For ZnSiN2 (R3m), the thickness of a film with (11-20) faces that gives a surface energy of 1.551 J/m², within 0.002 J/m², is sought with SevenNet-l3i5+D3(BJ) calculations in SevenNet 0.13.0. Available settings for runs: 4.5, 6.1, 7.6 and 9.1 Å, and none in between.

At 4.5 Å, the result is 1.738 J/m².

The first run used the extreme setting and gave a value that is too high, so only settings on one side remain. The next is 7.6 Å, which gives 1.551 J/m². This is within tolerance of the target, 1.551 J/m², and the search ends after two runs.